Aim: find which of 15 crystals of space group C2/m that contain nitrogen has a formation energy of -0.960 eV/atom, within 0.060 eV/atom. The formation energy is calculated with PET-OMat-S in UPET 0.3.1, one candidate at a time.

For each candidate, earlier calculations provide the mean nearest-neighbour distance. These values are listed below.

```
candidate,mean nearest-neighbour distance (Å)
Sc3In2N5,2.259
Sr2CN2Cl2,2.148
Y6ScInN8,2.391
HfNb2CN2,2.209
Zr2HfCN2,2.281
YScAlN3,2.161
ZrNb4N5,2.204
TiNb4N5,2.164
AlGa3In2N6,2.118
HfNb4N5,2.191
VMo3N2,2.050
Nb3V2N5,2.117
Zr5SnN6,2.260
Y2ScAl2InN6,2.179
AlAuC2N4,1.421
```

Earlier data on crystals of space group C2/m that contain nitrogen: mean nearest-neighbour distance and formation energy mostly move in opposite directions. So a larger mean nearest-neighbour distance points to a lower formation energy. This guides the selection.

1. The search starts with HfNb4N5. Result: -1.135 eV/atom.
2. Too low. So the next candidate has a smaller mean nearest-neighbour distance. This is Nb3V2N5, at 2.117 Å. Result: -0.952 eV/atom.

It matches -0.960 eV/atom within the tolerance. The search ends with this crystal.